At which biaxial strain in the (001) plane does the mean nearest-neighbour distance of BaAl2In2 (Imm2) reach 2.918 Å, within 0.001 Å? I answer this with PBEsol calculations in GPAW. In this workflow I am limited to the settings 0, +1.2, +2.4 and +3.6 %.

At +3.6 %, the first calculation yields 2.932 Å. So far the result has been too high. Stretching a crystal usually moves its atoms apart, which is why I chose +1.2 % for the next run. The result was 2.918 Å. That is within the tolerance, so the search stops here.